### Locating the pressure at which Zn (hcp) attains a given mean nearest-neighbour distance

For Zn (hcp), the question is which pressure brings the mean nearest-neighbour distance to 2.5918 Å, within 0.0020 Å. This is answered by calculations with PBEsol in Quantum ESPRESSO. Runs are limited to 0, 2, 4, 6 and 8 GPa, and no intermediate settings are available.

At 0 GPa, the starting point, the result is 2.6056 Å.

Physically, pressure usually brings the atoms closer together. As the value so far is too high, the next run was made with 2 GPa, which yields 2.5924 Å. The target value is thus reached within the tolerance, and the search ends at this point.